## Screening crystals that contain gallium by band gap

Among 9 crystals that contain gallium, we want one whose band gap is 3.551 eV, within 0.100 eV. The band gap comes from LDA calculations in Quantum ESPRESSO 7.5, one crystal at a time. The structures used here come from an earlier relaxation with PBE, which is another method.

The mean atomic mass of each candidate is already known. It is listed below.

| candidate | mean atomic mass (u) |
|---|---|
| GaIn2As2N (Imm2) | 77.2 |
| GaInO3 (R32) | 46.5 |
| ScAlGa2O6 (R3) | 30.7 |
| AlGa2As3 (Imm2) | 65.2 |
| GaPO4 (I-4) | 27.4 |
| YSc2GaN4 (I-4m2) | 38.1 |
| AlGaBiAs (Pmm2) | 95.2 |
| Y2GaInO6 (P-6m2) | 45.8 |
| MgGaInO4 (Imma) | 39.0 |

Among crystals that contain gallium, the band gap is mostly smaller where the mean atomic mass is higher. This is known from earlier results. We choose candidates with it in mind.

The search begins with GaPO4, which gives 4.505 eV. Too high. We move to a higher mean atomic mass and choose MgGaInO4, whose mean atomic mass is 39.0 u. The result is 1.983 eV. A linear estimate from the last two results gives a mean atomic mass of about 31.8 u. Among the crystals left, ScAlGa2O6 is nearest, at 30.7 u. It gives 3.602 eV. This value is close enough to 3.551 eV. We have found our crystal.